**Locating the target bulk modulus in a screen of crystals that contain scandium**

Using r2SCAN in the unnamed plane-wave code, we calculate the bulk modulus of 13 crystals that contain scandium one by one until one reaches 197 GPa within 6 GPa.

The mean nearest-neighbour distance of each candidate is known from earlier calculations:

```
candidate    structure  mean nearest-neighbour distance (Å)
Y2Sc2Si3         P-6m2                                2.649
Sc4Pd3PtSb4      P-43m                                2.741
ScIrSi3           I4mm                                2.440
Sc2AlGaN4           Cm                                2.107
Sc2Se3            Immm                                2.687
Sc2AlN3         P4/mmm                                2.121
LaScAl2O6        P-3m1                                1.930
ScCo         CsCl type                                2.684
YSc2N3            Immm                                2.269
ScTe         NiAs type                                2.950
Sc2O3             R-3c                                2.065
Sc3AlN4           Pmmm                                2.163
Sc2InCo         P4/mmm                                2.846
```

The choice is guided by earlier results for crystals that contain scandium: there, a larger mean nearest-neighbour distance mostly means a lower bulk modulus.

Starting with Sc2AlGaN4, we obtain a bulk modulus of 218 GPa. The result is above the target, so the next candidate has a larger mean nearest-neighbour distance. Sc3AlN4, at 2.163 Å, gives 222 GPa. With Sc3AlN4, the value moved away from the target despite the guide, so mean nearest-neighbour distance does not account for everything. Further candidates follow. Since the value is too high, we pick YSc2N3, whose mean nearest-neighbour distance is larger at 2.269 Å. The result is 194 GPa. With the target, 197 GPa, met, this is the crystal sought. The search ends after three runs.